## Searching crystals of space group Cmcm that contain oxygen for a given band gap

Among 12 crystals of space group Cmcm that contain oxygen, the search looks for one with a band gap of 7.018 eV (within 0.200 eV). Each candidate is calculated separately with HSE06@PBE in GPAW 26.7.0. Before these calculations, all structures were relaxed with a different method, PBEsol. Below, the candidates are listed with their mean atomic mass, which did not need to be calculated for the search.

| candidate | mean atomic mass (u) |
|---|---|
| ZnSi2O5 | 25.2 |
| BiPO4 | 50.7 |
| Na2SO4 | 20.3 |
| LiH2BrO | 21.0 |
| MgAl2O4 | 20.3 |
| CaSO4 | 22.7 |
| Na2TeO4 | 33.9 |
| NaClO4 | 20.4 |
| NaIBr2O2 | 56.9 |
| ZnGe2O5 | 36.3 |
| BaZnSO | 62.7 |
| Na2SeO4 | 27.0 |

Within crystals of space group Cmcm that contain oxygen, previous results show an opposite trend between the two properties: as the mean atomic mass increases, the band gap mostly decreases. The next candidate is chosen with this in mind.

BiPO4 is calculated first, with a result of 5.164 eV. To bring the result up, the search picks a crystal with a lower mean atomic mass: Na2TeO4 (33.9 u). It gives 4.021 eV. The result for Na2TeO4 moved away from the target, against the rule of thumb. So the mean atomic mass is not all that counts, and the search continues. To bring the result up, the search picks a crystal with a lower mean atomic mass: MgAl2O4 (20.3 u). It gives 7.098 eV. It matches the target of 7.018 eV, so the search ends here.